**MnZn3 (P4/mmm): finding the biaxial strain in the (001) plane that gives the wanted volume per atom**

We want the volume per atom of MnZn3 (P4/mmm) to be 12.991 Å³, give or take 0.010 Å³. The setting we change is the biaxial strain in the (001) plane. Each run is a PBEsol calculation in GPAW. Pick from -0.8, 0, +0.8 and +1.6 %. Those are the only settings we can run.

We start at +1.6 %. The result is 13.167 Å³. With the value too high, we look to what we know: stretching a crystal usually gives it more volume. This points to 0 %, which gives 12.988 Å³. Good, that is within the tolerance. No more runs are needed.